This search covers 8 point defects in crystals that contain aluminium. The target is a substitution energy of 0.4 eV, with a tolerance of 0.1 eV, and I calculate the candidates singly with rev-vdW-DF2 in CP2K 2026.2.

For each candidate, the distance to the site's neighbours from earlier calculations is listed below.

```
candidate  crystal structure                      defect  mean distance to neighbours (Å)
LaAl2Ge2               P-3m1  Lu-doped, cell of 30 atoms                            3.023
LiZrAlPd               F-43m  Mg-doped, cell of 32 atoms                            2.818
Al2Ir                 P4/mmm  Sn-doped, cell of 24 atoms                            2.995
Al2AsP                 P-4m2  Ge-doped, cell of 32 atoms                            2.457
SrAl2InAs               P3m1  Sb-doped, cell of 30 atoms                            2.892
Al3In                 I4/mmm  Sn-doped, cell of 32 atoms                            3.150
Al4BSbAs4                 Cm  Pb-doped, cell of 30 atoms                            2.806
AlAs             zinc blende  Bi-doped, cell of 54 atoms                            2.662
```

For point defects in crystals that contain aluminium, the substitution energy is mostly lower where the distance to the site's neighbours is larger, according to earlier results. This guided my choice.

1. The first candidate is Mg-doped LiZrAlPd, with a substitution energy of 1.1 eV.
2. Since the result is too high, I moved to Lu-doped LaAl2Ge2, whose distance to the site's neighbours is larger at 3.023 Å. The result is 0.9 eV.
3. Above target, so the next candidate is Sn-doped Al3In, with a larger distance to the site's neighbours of 3.150 Å. It gives 0.4 eV.

I therefore ended the search here, since this is the crystal I set out to find.